For CoCuPt (P3m1), the biaxial strain in the (0001) plane giving a Fermi velocity of 3.87 ×10⁵ m/s within 0.02 ×10⁵ m/s is located with PBEsol calculations in GPAW 26.7.0. Runs exist for -1.6, -0.8, 0, +0.8 and +1.6 % and for no other setting.

The calculation at 0 % comes first and gives 3.71 ×10⁵ m/s. Too low, but with one run the direction is unknown. A second run at -0.8 % gives 3.80 ×10⁵ m/s. A straight line through the last two runs reaches the target at about -1.42 %. The nearest available setting, -1.6 %, gives 3.88 ×10⁵ m/s. This is within tolerance of the target, and the search ends.